## In3Ni2Cu3Pd4 (P3m1): pressure required for a given volume per atom

Task: find the pressure at which In3Ni2Cu3Pd4 (P3m1) has a volume per atom of 14.26 Å³ (tolerance 0.04 Å³). Method: PET-OMat-S, in UPET. Only the settings 0, 3, 6 and 9 GPa are available for calculation.

At 0 GPa, the first run gives 15.10 Å³. It is known that pressure lowers the volume per atom. With the value too high, the search moves to 3 GPa, which gives 14.78 Å³. The last two runs, joined by a straight line, put the target near 7.9 GPa. Run at 9 GPa, the closest available: 14.24 Å³. The target is 14.26 Å³, and this result is within the tolerance. Total: three runs.

Summary of runs in the sequence carried out:

| pressure (GPa) | volume per atom (Å³) |
|---|---|
| 0 | 15.10 |
| 3 | 14.78 |
| 9 | 14.24 |